At what thickness of a film with (110) faces does ThCl4 (I4_1/amd) reach a minimum direct gap of 5.062 eV, to within 0.008 eV? I run HSE03 calculations in the unnamed plane-wave code to answer that. For the structures, I rely on relaxations done with r2SCAN before the present calculations. I can run the calculations at 9, 11.9, 14.9 and 17.9 Å and at no other settings.

My first run is at 11.9 Å. It gives 5.113 eV. Too high so far, and one point does not show which way to move. A second run at 9 Å gives 5.204 eV. That step takes me further from the target. I go the other way to 17.9 Å and get 5.038 eV. The results at 11.9 Å and 17.9 Å lie on either side of the target, so 14.9 Å is next. It gives 5.065 eV. It falls within the tolerance, which ends the search after four runs.